Finding the strain along [110] under uniaxial stress at which LaOF (P4/nmm) reaches a target maximum zone-centre phonon frequency without LO shift

To determine at which strain along [110] under uniaxial stress the maximum zone-centre phonon frequency without LO shift of LaOF (P4/nmm) comes to 497 cm⁻¹ (within 1 cm⁻¹), we performed a series of PBEsol calculations with VASP. Runs can be carried out only at -3.6, -2.4, -1.2 and 0 %, with no intermediate settings.

The search starts at 0 % with a result of 488 cm⁻¹. With the first run placed at one end of the range of settings and its result too low, all remaining candidates lie on a single side. Among them, -1.2 % comes next, and it gives 491 cm⁻¹. The linear estimate based on the last two runs is about -3.6 %, and the closest setting that can be used, -3.6 %, gives 496 cm⁻¹. This agrees with the target of 497 cm⁻¹ within the tolerance, and the search therefore ends here.